**Tuning the mean nearest-neighbour distance of Zr2VRu3Si3 (Amm2) by strain along [100] under uniaxial stress**

The aim was to find the strain along [100] under uniaxial stress at which Zr2VRu3Si3 (Amm2) attained a mean nearest-neighbour distance of 2.4991 Å within 0.0005 Å. Calculations were performed with PBEsol in VASP 6.6.1. Only the settings -4.5, -3, -1.5 and 0 % were available for the calculations.

The first run, at -3 %, gave 2.4979 Å. It is known that stretching a crystal usually moves its atoms apart. As the current value was too low, 0 % was tried next and yielded 2.5042 Å.

The results at -3 % and 0 % bracketed the target. A run at -1.5 %, within this interval, gave 2.5006 Å. Although the target of 2.4991 Å lay between the results for the neighbouring settings -3 % and -1.5 %, neither was within the tolerance, and the search therefore found no suitable setting. The best result was 2.4979 Å, for -3 %. Interpolating linearly between the two gave an estimate of about -2.3 %.